Target: a bulk modulus of 265.39 GPa for ZrN (NiAs type), with a tolerance of 2.00 GPa. The setting to vary is the share of N replaced by C, and the calculations use PBEsol in the unnamed code. We can only run the calculations at 0, 33.3, 66.7, 83.3 and 100 %.

Run one is at 100 %. It gives 234.17 GPa. The value from the first run, made at the extreme setting, is too low. With only one direction left, we take 66.7 % next. The result is 240.80 GPa. The last step went the right way but not far enough, so we go further, to 33.3 %. It gives 251.51 GPa. We keep going in the same direction, to 0 %, since the last step did not go far enough. The result is 264.95 GPa. This meets the target of 265.39 GPa within the tolerance. The search is complete.

For reference, here are all the runs from this search, in the order they were carried out:

| share replaced (%) | bulk modulus (GPa) |
|---|---|
| 100 | 234.17 |
| 66.7 | 240.80 |
| 33.3 | 251.51 |
| 0 | 264.95 |